To establish the share of In replaced by Al at which the lattice parameter c of GaInSb2 (Cm) equaled 10.375 Å to within 0.020 Å, a series of PBEsol calculations was run in VASP 6.6.1. Only the settings 0, 25, 50, 75 and 100 % were available for the calculations.

The starting point was 50 %, with a result of 10.512 Å. The value so far was too high, so a second calculation was performed at 75 % to determine the direction. This gave 10.425 Å. A straight line through the last two runs reached the target at about 89 %. The nearest available setting, 100 %, gave 10.347 Å. No available setting met the target. The target of 10.375 Å lay between the results for 75 % and 100 %, which are neighbouring settings, but neither result fell within the tolerance. The closest was 100 %, with 10.347 Å. Linear interpolation between the two results placed the target at about 91 %.